### Finding the biaxial strain in the (0001) plane that gives InAlN2 (P3m1) a chosen minimum optical phonon frequency

My aim was to find the biaxial strain in the (0001) plane for which the minimum optical phonon frequency of InAlN2 (P3m1) comes to 140.05 cm⁻¹ with an accuracy of 0.50 cm⁻¹. I did this with PBE in Quantum ESPRESSO 7.5. My calculations are limited to the settings -2, -1, 0, +1 and +2 %.

At 0 %, where I began, the value came out as 144.24 cm⁻¹. Since the result was too high and a single run did not show the direction, I ran a second calculation at +2 %, which gave 148.51 cm⁻¹. The straight line through the two most recent points meets the target at about −2.0 %, so I chose −2 % as the nearest possible setting. This gave 139.12 cm⁻¹. Since the results at −2 % and 0 % were on either side of the target, my next run was at −1 %, in between. The result was 141.78 cm⁻¹. So the search ended here. The settings −2 % and −1 % are next to each other, and their results bracket 140.05 cm⁻¹ without either being close enough. I report −2 % as the closest, with 139.12 cm⁻¹. Drawing a straight line between the two results, I estimate that the target would be reached at about −1.7 %.

All of the runs from this section are summarised below in the order they were made.

| strain (%) | min. optical phonon at Γ (cm⁻¹) |
|---|---|
| 0 | 144.24 |
| 2 | 148.51 |
| −2 | 139.12 |
| −1 | 141.78 |